Worked exercise: from a list of 14 crystals that contain yttrium, identify one with a band gap of 4.970 eV, give or take 0.200 eV. The calculations use BLYP in SIESTA 5.4.2 and are done one by one. It should be borne in mind that the atomic positions and cell shapes come from a prior relaxation with PBE. For every candidate the mean atomic mass is known beforehand, as listed here.

```
candidate	mean atomic mass (u)
YTaO4 (C2/c)	55.64
YGaIn3N5 (R3m)	57.31
YTiSi (P4/nmm)	54.95
La2YAlO6 (P4/mmm)	48.97
YAu2Si2 (I4/mmm)	107.80
Y2Ni2BiSb (R3m)	104.32
Y3Sc2Al2N7 (R3m)	36.33
Y3In2BN6 (P4mm)	49.27
YAlO3 (R-3c)	32.78
Y3AlIn2N6 (P4mm)	50.62
YScInN3 (P3m1)	48.45
Y3GaIn2N6 (P4mm)	54.18
Y2AlGaO6 (R3)	37.05
YScO3 (Pnma)	36.37
```

Among crystals that contain yttrium, a higher mean atomic mass has mostly gone with a smaller band gap in earlier results, and this guides which candidate to try.

Take Y2AlGaO6 first. Its calculated band gap is 3.449 eV.

The target has not been reached, and so the next choice is YAlO3, with a lower mean atomic mass (32.78 u). This gives 5.098 eV.

This is the crystal we were looking for, so the search ends here.